### Identifying a crystal with a chosen mean nearest-neighbour distance among crystals with the half-Heusler structure

We search 16 crystals with the half-Heusler structure for one with a mean nearest-neighbour distance of 2.68 Å to within 0.02 Å, computing each candidate in turn with rSCAN in GPAW. For all candidates, the mean atomic mass is available beforehand:

```
candidate,mean atomic mass (u)
VFeSb,76.18
YNiBi,118.86
NaLiS,20.66
ZnAlAu,96.44
ScAuSn,120.21
ScPtSb,120.60
ScNiSb,75.14
ScNiBi,104.21
TiNiSn,75.09
NiRuSi,62.62
NbFeBi,119.24
VFeP,45.92
LiAlSi,20.67
HfRhBi,163.46
ZrSeO,62.06
HfRhP,104.12
```

The choice of the next candidate follows a trend seen in earlier results for crystals with the half-Heusler structure: a higher mean atomic mass mostly accompanies a larger mean nearest-neighbour distance. The first candidate is ScPtSb, with a mean nearest-neighbour distance of 2.75 Å. To lower the result, the search moves to a lower mean atomic mass with HfRhP (104.12 u), which gives 2.57 Å. Linear estimation gives a mean atomic mass of about 114.19 u for the target. Among the candidates left, YNiBi lies nearest at 118.86 u, and its result is 2.79 Å. Drawing a straight line through the last two results suggests a mean atomic mass near 111.49 u. The nearest remaining candidate is ScNiBi (104.21 u), giving 2.69 Å. With the target of 2.68 Å met, this crystal is the one sought, found after four runs.